Among 13 crystals of space group P3m1, the one with a Drude plasma energy of 3.66 eV, within 0.10 eV, is sought. The Drude plasma energy is calculated with PBE in VASP for one candidate at a time. Values of Fermi velocity from earlier calculations are given for each candidate in the following table.

```
candidate  mean Fermi velocity (×10⁵ m/s)
NiAuSnSb                              7.1
FeCoPt                                2.7
TiWC                                  2.2
CoCu                                  4.5
HfWCN                                 3.6
NiCu2Pt                               3.2
ZrWGe                                 3.6
Ti2AlCu                               2.6
MnFe2Co                               2.6
AlCuPt                                6.9
TaWGe                                 4.6
NbRuCN                                3.0
AlCoPt                                3.0
```

In earlier results for crystals of space group P3m1, the Drude plasma energy is mostly higher when the Fermi velocity is higher. The selection of candidates is based on this. The calculation of TaWGe is carried out first and gives 4.40 eV. This result is above the target, so a crystal with a lower Fermi velocity is taken next: HfWCN, whose Fermi velocity is 3.6 ×10⁵ m/s. It gives 3.59 eV. The search ends here, since this crystal reaches the target of 3.66 eV within the tolerance after two runs.